Selecting from films that contain oxygen by electron affinity

The question is which of 13 films that contain oxygen has an electron affinity of 2.01 eV. A tolerance of 0.10 eV is allowed. Each candidate is calculated one at a time with LDA in GPAW 26.7.0. A separate relaxation with PBEsol gave the crystal structures. From earlier calculations we have the following band gaps.

```
candidate,crystal structure,film,band gap (eV)
AgBiO2(010),C2/m,8.8 Å,1.1
Zr2Hf3O10(100),–,"9 Å, Zr at the surface",2.9
K3S2Cl3O7(010),–,"8 Å, S at the surface",3.3
GaHO2(010),Pnma,4.5 Å,2.7
ZnCdO2(010),Pmc2_1,6.0 Å,1.1
Al2O3(0001),–,"13 Å, Al at the surface",4.9
ZrHfSeO3(010),–,"10 Å, Se at the surface",1.8
SiGeO4(110),I4_1md,4.3 Å,3.1
ZrO2(100),–,"9 Å, Zr at the surface",3.0
TiO2(010),Pbca,4.6 Å,3.2
In2O3(0001),–,"10 Å, In at the surface",1.4
GeSnO4(010),Cmmm,6.6 Å,1.3
TaAlO4(001),C2/m,12.3 Å,3.6
```

We limit the rule to films that contain oxygen. For these, earlier results show that a larger band gap mostly means a smaller electron affinity. The next candidate is chosen accordingly.

1. The first calculation is for K3S2Cl3O7(010). It yields 3.03 eV.
2. The value is too high. We choose TaAlO4(001), whose band gap is larger, at 3.6 eV. It returns 3.64 eV.
3. The value for TaAlO4(001) moved further from the target. The tendency with band gap does not hold here. The search proceeds. Since the value is too high, the search moves to a larger band gap and takes Al2O3(0001) (4.9 eV), which yields 1.97 eV.

This crystal meets the target of 2.01 eV. The search stops here.